Here the question is which crystal among 13 films with (100) faces reaches an ionisation energy of 2.677 eV, within 0.200 eV. We calculate the ionisation energy candidate by candidate with r2SCAN in the unnamed code.

The following table shows the band gap for each candidate, as obtained in earlier calculations.

```
candidate,crystal structure,film,band gap (eV)
Ba6Sn3Pb3Se4O14(100),–,"9 Å, Se at the surface",0.168
Ra4Ba6Sr5S15(100),–,"11 Å, Ra at the surface",2.143
PaSb2(100),P4/nmm,8.6 Å,0.239
SrCaSb(100),I4/mmm,9.7 Å,0.152
MgSb2O6(100),P4_2/mnm,4.7 Å,2.390
Mg2ZnCdSe4(100),I-42m,14.8 Å,0.882
SiO2(100),rutile,10.6 Å,5.622
Li2ScInO4(100),I-4m2,6.4 Å,3.101
KAuS(100),Cmcm,15.7 Å,2.388
SiGeO4(100),Cmmm,15.3 Å,3.662
Sc5AlN6(100),C2/m,6.6 Å,0.860
CuAsS(100),Pnma,11.3 Å,0.309
CuSbS2(100),Pnma,6.0 Å,0.290
```

Earlier results for films with (100) faces show that those with a larger band gap mostly have a higher ionisation energy, and we use this to guide the choice of candidates. As a first candidate we take Sc5AlN6(100), which gives 3.369 eV. The result lies above the target. Following the rule of thumb, we pick a crystal whose band gap is smaller, namely CuSbS2(100) (0.290 eV), and obtain 5.059 eV. The result for CuSbS2(100) moved away from the target, against the rule of thumb, so the band gap is not all that counts. We continue the search. Because the value is above the target, we look for a smaller band gap and take SrCaSb(100) (0.152 eV). Its result is 2.631 eV. This is close enough: SrCaSb(100) gives 2.631 eV, which meets the target of 2.677 eV. In all, we needed three runs.